Which of the crystals that contain germanium has the wanted effective electron mass

Among 12 crystals that contain germanium, I looked for one with an effective electron mass of 0.42 mₑ, within 0.01 mₑ. I calculated the effective electron mass with LDA in VASP, one candidate at a time. The geometries were relaxed with rVV10 in a separate step before I ran these calculations.

Here are the candidates with their band gap, as found in earlier calculations:

| candidate | band gap (eV) |
|---|---|
| HfTi2Ge3O9 (P4mm) | 1.47 |
| Ge4PbTe4S (R3m) | 0.65 |
| GePbO2 (P4/nmm) | 1.18 |
| Ge4TeSeSO (Pm) | 0.31 |
| GeSnO2 (Cmc2_1) | 1.42 |
| GeSnBi2Sb2S8 (R3m) | 0.50 |
| MgGeO2 (P4/nmm) | 1.36 |
| Ge5Sn2PbTe2Se6 (Cm) | 0.62 |
| Ge4SnTe4S (R3m) | 0.58 |
| Ge2BrN (Pmn2_1) | 0.89 |
| ZnGeO2 (P4/nmm) | 1.11 |
| MgGeSn2O4 (Pm) | 1.01 |

In my earlier results for crystals that contain germanium, those with a larger band gap mostly also have a larger effective electron mass. I used this to guide the choice, but only within crystals that contain germanium.

1. For the first candidate, ZnGeO2, I obtained 0.50 mₑ.
2. Since the result was too high, the next candidate needed a smaller band gap. I chose MgGeSn2O4, with 1.01 eV, and got 0.42 mₑ.

With this result within the tolerance, the search is over after two runs, and this is the crystal I was after.